The task is to find, among 13 crystals that contain oxygen, a crystal with a band gap of 4.460 eV, to within 0.200 eV. Each candidate is calculated separately with PBEsol in the unnamed code. We start from values found in earlier calculations. The following table gives the formation energy for each candidate.

```
candidate  structure  formation energy (eV/atom)
MnFeC2O6         R-3                       -1.33
TaAlO4          Pnc2                       -2.96
La2ScInO6        R-3                       -3.06
TaAl2SbO8         Cm                       -2.51
GaPO4         P3_121                       -2.18
InCuO2           R3m                       -0.90
HfSn3O8           P2                       -2.17
SrHf2PbO6      I-42m                       -2.99
TiNbO4          Cmmm                       -2.86
MgZnO2        Pmc2_1                       -2.07
Pt3TeO6           R3                       -0.26
LuWO4           Cmmm                       -2.65
LuTa2InO8         P2                       -2.84
```

Among crystals that contain oxygen, a higher formation energy has mostly gone with a smaller band gap in earlier results. This helps us decide which candidate to try.

The first candidate is TaAl2SbO8, which gives 2.906 eV. We are below the target, so the next crystal should have a lower formation energy. SrHf2PbO6 fits, with -2.99 eV/atom, and gives 3.419 eV. The result falls short of the target. So we look for a lower formation energy and take La2ScInO6, with -3.06 eV/atom. Its result is 4.315 eV. This is within the tolerance of the target, so this crystal is the one we were looking for.